We want to find, among 14 crystals that contain molybdenum, a crystal with a longitudinal speed of sound of 5.31 km/s, allowing 0.10 km/s either way. The longitudinal speed of sound is calculated for one candidate after another with PET-OMAD-S in UPET.

From earlier calculations, we already know the volume per atom of each candidate. They are listed here.

| candidate | volume per atom (Å³) |
|---|---|
| HfMo3N4 (C2/m) | 10.3 |
| Ta3Mo3C4N2 (P2) | 10.5 |
| TiNbMo2 (P2/m) | 15.8 |
| HfMo5N6 (C2/m) | 10.1 |
| NbMo2CN2 (P3m1) | 10.3 |
| Al8CuRuMo2 (Pmm2) | 17.5 |
| GaMo6P (Pm-3) | 14.4 |
| Ti2Ru3MoSi3 (Amm2) | 13.9 |
| WMo2N3 (Cmc2_1) | 9.8 |
| NiRu2Mo (P-6m2) | 13.2 |
| TiMoSi2Ge2 (C2) | 14.3 |
| Hf2NbMoN4 (P-6m2) | 10.7 |
| Ti2Mo2CN3 (R3m) | 9.7 |
| InMo3S3 (P6_3/m) | 19.0 |

For crystals that contain molybdenum, earlier results suggest that a larger volume per atom usually goes with a lower longitudinal speed of sound. This helps us decide which candidate to try. The first candidate is HfMo3N4, and its longitudinal speed of sound comes out as 7.28 km/s. To bring the value down toward the target, we try TiNbMo2, with a larger volume per atom of 15.8 Å³. The result is 5.36 km/s. This lies within the tolerance, so the search ends with this crystal.